The question is which share of Zr replaced by Nb brings the lattice parameter a of ZrC (rock salt) to 4.448 Å, within 0.010 Å. Calculations with PET-OMAD-S in UPET 0.3.1 answer it. The available settings are 0, 25, 50, 75 and 100 %. No others can be run.

The search starts at 50 %. The result is 4.552 Å. The result lies above the target. With one point, the trend is unknown. The next run, at 0 %, gives 4.668 Å. Fitting a straight line to the last two points puts the target at about 95 %. The run at 100 %, the nearest option, gives 4.452 Å. This is within the tolerance. The search ends.

The runs are collected below. They are listed in the order they were carried out.

\begin{tabular}{lr}
\hline
share replaced (\%) & a (Å) \\
\hline
50 & 4.552 \\
0 & 4.668 \\
100 & 4.452 \\
\hline
\end{tabular}